# Control of mean nearest-neighbour distance in LaAlO3 (cubic perovskite) by strain along [110] under uniaxial stress

Calculations with PBE in the unnamed plane-wave code are used to find the strain along [110] under uniaxial stress that brings the mean nearest-neighbour distance of LaAlO3 (cubic perovskite) to 2.0463 Å within 0.0010 Å. Calculations are available only at the following settings: -2, -1, 0, +1 and +2 %.

The starting point is 0 %. The result there is 2.0641 Å. The value so far is too high. Since stretching a crystal usually moves its atoms apart, the next run uses -2 %, which gives 2.0458 Å. This meets the tolerance, and the search is complete after two runs.